## The maximum atomic spin moment of crystals of space group F-43m that contain oxygen and selection of a candidate with the target value

A crystal with a maximum atomic spin moment of 3.0 μB, within 0.1 μB, was searched for among 11 crystals of space group F-43m that contain oxygen. To this end, the maximum atomic spin moment was computed with VASP 6.6.1, using PBE+U, for one candidate at a time.

The volume per atom of each candidate, as known from earlier calculations, is listed in the following table.

| candidate | volume per atom (Å³) |
|---|---|
| Ni6SbPO12 | 10.44 |
| MnCr4CoO8 | 11.08 |
| MgCr4CoO8 | 10.87 |
| MnNi4GeO8 | 10.40 |
| Ni6BiPO12 | 10.74 |
| ZnCr4PdO8 | 11.30 |
| Mn5HgO8 | 12.35 |
| MnCdFe4O8 | 11.90 |
| Ni6SbAsO12 | 10.80 |
| Mn4ZnCoO8 | 11.25 |
| ZnCo5O8 | 9.64 |

Earlier results for crystals of space group F-43m that contain oxygen show that those with a larger volume per atom mostly have a larger maximum atomic spin moment. This trend was used to guide the choice of candidates. Initially, Ni6SbPO12 was calculated, and its maximum atomic spin moment was found to be 1.7 μB. The result lay below the target. Accordingly, a candidate with a larger volume per atom was selected, namely Mn4ZnCoO8 (11.25 Å³), which gave 4.1 μB. Fitting a straight line to the last two results pointed to a volume per atom of about 10.88 Å³. Next was MgCr4CoO8, with 10.87 Å³, the nearest available. Result: 3.0 μB. Agreement within the tolerance was thereby obtained, and the search among the crystals was ended after three runs.